The aim is to find the biaxial strain in the (001) plane at which Ba2HfTiO6 (P4/mmm) has a band gap of 1.69 eV, within 0.01 eV. The band gap is calculated with PBEsol in GPAW 26.7.0. Calculations are available only at -1.5, 0, +1.5 and +3 %.

At +1.5 %, the first run yields 1.76 eV.

The value is above the target. Since a single run gives no direction, a second run follows at +3 %, with 1.69 eV.

This run is within the tolerance, and the search concludes after two runs.